The question is which biaxial strain in the (001) plane gives ZrHfGe2O8 (I-4) a band gap of 4.04 eV, allowing a deviation of 0.02 eV. I answer it with VASP, at the PBE level. Before these calculations I relaxed the crystal structures with a different method, PBEsol. Calculations can be done at -1.5, -0.75, 0, +0.75 and +1.5 % and at no other settings.

The run at +1.5 % comes first and gives 3.91 eV.

I began at an extreme setting, and the value came out too low. That leaves the settings on a single side, and of these I take +0.75 % next. The result is 4.03 eV.

With this value inside the tolerance, the search is complete after two runs.